Problem: find the biaxial strain in the (0001) plane for which the volume per atom of ZrHf (WC type) is 23.20 Å³, within 0.05 Å³. Method: calculations with r2SCAN, carried out in VASP. The available settings are 0, +1, +2 and +3 %, and no other values can be run.

At +2 %, the first calculation gives 23.49 Å³.

The value so far is too high. Since stretching a crystal usually gives it more volume, the next setting to try is +1 %, which gives 23.17 Å³.

The search is therefore complete after two runs, with the result within the tolerance.

If we interpolate between the runs, exactly 23.20 Å³ corresponds to about +1.09 %.